### Tuning the strain normal to the plane of Zn3P2 (P4_2/nmc) through the biaxial strain in the (001) plane

Calculations with PBE in VASP 6.6.1 are used to find the biaxial strain in the (001) plane at which the strain normal to the plane of Zn3P2 (P4_2/nmc) comes to -1.609 %, within 0.200 %. The available runs cover -1.6, -0.8, +0.8 and +1.6 % and nothing in between.

A first run at +0.8 % returns -0.856 %.
The value so far is too high. Since a crystal that is stretched in a plane usually gets thinner across it, the next setting to try is +1.6 %, which gives -1.627 %.
At +1.6 %, with -1.627 %, the target of -1.609 % is met. The search took two runs.
By interpolation between the runs, the setting for exactly -1.609 % is roughly +1.581 %.